Here we have 12 point defects in crystals that contain silicon, and we want the one whose substitution energy is 1.866 eV, within 0.200 eV. We'll compute substitution energy candidate by candidate with LDA in VASP. From earlier calculations we already know the change in volume per atom for every candidate. The table lists them.

```
candidate,crystal structure,defect,change in volume (%)
MgSiO3,C2/m,"N-doped, cell of 30 atoms",1.122
BaLaAuSi3,Amm2,"As-doped, cell of 24 atoms",0.396
NiSi2,fluorite,"Mn-doped, cell of 24 atoms",-1.069
Si3Ge3N8,P-6,"B-doped, cell of 28 atoms",-2.430
W2Si3Ge,I4_1md,"Sn-doped, cell of 24 atoms",2.692
WSi2,I4/mmm,"Ge-doped, cell of 27 atoms",2.141
TiMoSi2,Pmm2,"Zn-doped, cell of 32 atoms",-0.039
Na2SiO3,Cmc2_1,"P-doped, cell of 36 atoms",5.538
SiGe2C,R3m,"Al-doped, cell of 28 atoms",-0.153
Si5Sn3,R3m,"P-doped, +1.6% biaxial strain in the (0001) plane, cell of 32 atoms",-0.596
SiC,zinc blende,"Al-doped, cell of 54 atoms",0.598
Si3Sn,R3m,"Sb-doped, cell of 28 atoms",-0.466
```

So to pick the next candidate, we lean on what earlier results show for point defects in crystals that contain silicon: those with a larger change in volume per atom mostly have a higher substitution energy.

Our first calculation is for Al-doped SiGe2C, and it gives 0.424 eV.

Too low. Next is N-doped MgSiO3, whose change in volume per atom is larger at 1.122 %, and it gives 5.931 eV.

The linear estimate from the last two results says change in volume per atom should be about 0.181 %. We take As-doped BaLaAuSi3, with 0.396 %, the closest left, and get -0.679 eV.

A straight line through the last two results puts the target at a change in volume per atom of about 0.676 %. The closest remaining candidate is Al-doped SiC, at 0.598 %, and it gives 1.823 eV.

So the search stops here: this crystal is the one, found after four runs.